At which thickness of a film with (010) faces does ZnCd3Se2S2 (Cm) have a minimum direct gap of 1.613 eV, within 0.030 eV? We answer this question with PBE calculations in VASP 6.6.1. Only the settings 4.2, 6.3, 8.4 and 10.4 Å are open to us for calculations.

We begin with a run at 6.3 Å, which gives 1.666 eV. This is too high, and one run does not show which way to move, so we make a second run at 4.2 Å. It gives 2.095 eV. The last change takes us the wrong way. We therefore switch to 10.4 Å, on the other side, and obtain 1.463 eV. The runs at 6.3 Å and 10.4 Å fall on opposite sides of the target. We try 8.4 Å in between and get 1.593 eV. The result falls within the tolerance, so no further run is needed.